Question: which of 11 crystals that contain nitrogen has a band gap of 3.323 eV, within 0.100 eV? The band gap is calculated with revPBE+D3(BJ) in GPAW 26.7.0, one candidate at a time. Structures had been relaxed with PBEsol before these calculations. Each candidate's mean atomic mass, known in advance, is given below.

| candidate | structure | mean atomic mass (u) |
|---|---|---|
| In3SbAsN | P3m1 | 92.5 |
| Ge3N4 | P6_3/m | 39.1 |
| GaAl3N4 | Pm | 25.8 |
| Al4AsPN2 | Pm | 30.2 |
| Al2Ga2AsPN2 | P1 | 40.9 |
| Ga4AsPN2 | Pm | 51.6 |
| AlGaAsN | Cm | 46.4 |
| Al2GaN3 | Cmc2_1 | 27.6 |
| BaSr3Si4N8 | Cm | 39.0 |
| AlGaIn2N4 | Cm | 47.8 |
| Al2Ga2AsPN2 | Pm | 40.9 |

Guide: among crystals that contain nitrogen, earlier results link a higher mean atomic mass with a smaller band gap in most cases.

1. The search starts with BaSr3Si4N8, which gives 2.883 eV.
2. The result is below the target. A lower mean atomic mass is needed, so Al4AsPN2 (30.2 u) comes next and gives 0.000 eV.
3. Al4AsPN2 does not follow the guide, as its result moved away from the target. So more than mean atomic mass matters, and the search continues. Since the value is too low, the next candidate has a lower mean atomic mass: GaAl3N4, with 25.8 u. Result: 3.616 eV.
4. A straight line through the last two results puts the target at a mean atomic mass of about 26.2 u. Of those left, Al2GaN3 (27.6 u) is nearest and gives 3.356 eV.

This is the crystal sought, and the search stops here after four runs.